## In3Ni2 (P-3m1): determination of the pressure required for a specified density

The task is to find the pressure at which the density of In3Ni2 (P-3m1) reaches 9.69 g/cm³, to within 0.03 g/cm³. Calculations with LDA in CP2K are used to answer it. Only the settings 0, 3, 6 and 9 GPa are available for calculation.

We began at 0 GPa, which gives 9.09 g/cm³. With the current result too low, the search moves to 3 GPa, because pressure raises the density. The new value is 9.30 g/cm³. Drawing a straight line through the two most recent results puts the target near 8.6 GPa. At 9 GPa, the closest available setting, the result is 9.68 g/cm³. That is close enough to the target, and the search stops at this point.